At which pressure does the linear thermal expansion coefficient at 300 K of LiF (rock salt) reach 23 ×10⁻⁶/K, within 2 ×10⁻⁶/K? Calculations with PET-OMAD-S in UPET 0.3.1 answer this. We can run at 0, 5, 10, 15 and 20 GPa and at no other setting.

A first calculation at 5 GPa yields 29 ×10⁻⁶/K. That is too high, and one run does not show which way to go, so a second run follows at 10 GPa. It gives 19 ×10⁻⁶/K. The target of 23 ×10⁻⁶/K falls between the results for 5 GPa and 10 GPa, two adjacent settings, and neither result is within tolerance. So no setting fits. The closest is 10 GPa (19 ×10⁻⁶/K), and a straight line between the two meets the target at roughly 8.0 GPa.